The question is at which biaxial strain in the (0001) plane the density of LaPd5 (P6/mmm) reaches 9.7 g/cm³, within 0.1 g/cm³. Calculations with PET-MAD-S 1.6 in UPET 0.3.1 answer it. Calculations are available only at -3, -1.5, 0, +1.5 and +3 %.

The first setting tried is 0 %. The calculation gives 10.0 g/cm³.

The current value is too high. From physics, stretching a crystal usually lowers its density. The search therefore moves to +3 %. This run gives 9.7 g/cm³.

That meets the target of 9.7 g/cm³. No further runs are needed.